# On the pressure required for a given band gap of Rb2KNb3O9 (P3m1)

For Rb2KNb3O9 (P3m1), the pressure is sought at which the band gap comes to 1.867 eV, within 0.020 eV. Each run is a calculation with PBEsol in the unnamed code. The set of settings at which calculations were possible is limited to 0, 3, 6 and 12 GPa.

Calculated at 0 GPa, the value is 2.341 eV. A value that is too high at an extreme setting leaves only one direction open. Accordingly, 3 GPa was examined next, and it gave 2.175 eV. A straight line through the preceding two runs meets the target at approximately 8.6 GPa. Since 6 GPa is the nearest setting available, the calculation is made there, giving 2.047 eV. The last two results, joined by a straight line, indicate a setting of about 10.2 GPa. The next run uses the closest available value, 12 GPa, and gives 1.878 eV. Since this agrees with the target of 1.867 eV to within the tolerance, the search concludes after four runs.